This search seeks the biaxial strain in the (001) plane for which the density of Si2Ge3SnN8 (Pm) equals 4.723 g/cm³ within 0.006 g/cm³. All runs are PET-OMat-S calculations in UPET. Only the settings 0, +0.5, +1 and +1.5 % are available for calculation.

The search starts at 0 %, which gives 4.768 g/cm³.

The search has so far given a value that is too high. We used the fact that stretching a crystal usually lowers its density to choose the next setting. That setting is +0.5 %. The result is 4.736 g/cm³.

The last step moved toward the target without reaching it. Going further, the run at +1 % gives 4.705 g/cm³.

Between +0.5 % and +1 % there is no further setting to try. The results for these two settings enclose the target of 4.723 g/cm³. Neither is close enough to it. The best available choice is +0.5 %, which gives 4.736 g/cm³. A linear estimate puts the target at about +0.71 %.